## Screening crystals of space group P4/mmm for a target shear modulus

We are given 10 crystals of space group P4/mmm and wish to find one whose shear modulus lies within 3.0 GPa of 29.6 GPa. The shear modulus is computed for a single candidate at a time, with PET-OMat-S in UPET 0.3.1.

From earlier calculations, the volume per atom of each candidate is already known, as listed below.

| candidate | volume per atom (Å³) |
|---|---|
| Mn6AlAuC2 | 11.59 |
| Cu7Ir | 12.22 |
| CaHgSn2 | 26.42 |
| Mn2HgPb | 20.42 |
| Al8CoCuRu2 | 16.43 |
| Ta2NbRu3 | 16.17 |
| NiHg2 | 20.41 |
| GaTlSeS | 23.59 |
| Fe4Ni2PdPt | 12.56 |
| Al3CuRu2 | 13.51 |

For crystals of space group P4/mmm, earlier results indicate that the shear modulus is mostly lower where the volume per atom is larger. We let this steer the search.

We begin with Al3CuRu2, and its shear modulus is found to be 92.8 GPa. Since the value is too high, we choose GaTlSeS, with a larger volume per atom of 23.59 Å³, and obtain 13.1 GPa. A linear estimate from the last two results points to a volume per atom of roughly 21.50 Å³. Among those not yet tried, Mn2HgPb lies nearest with 20.42 Å³, and we obtain 7.8 GPa. With Mn2HgPb the value has moved the wrong way, which shows that the volume per atom is not the only factor. We carry on with the search. Since the value is too low, we choose Al8CoCuRu2, with a smaller volume per atom of 16.43 Å³, and obtain 69.3 GPa. A straight line through the last two results puts the target at a volume per atom of about 19.01 Å³. Of the candidates left, NiHg2 (20.41 Å³) comes nearest, and it gives 29.6 GPa. This is the crystal we were looking for, so the search ends here.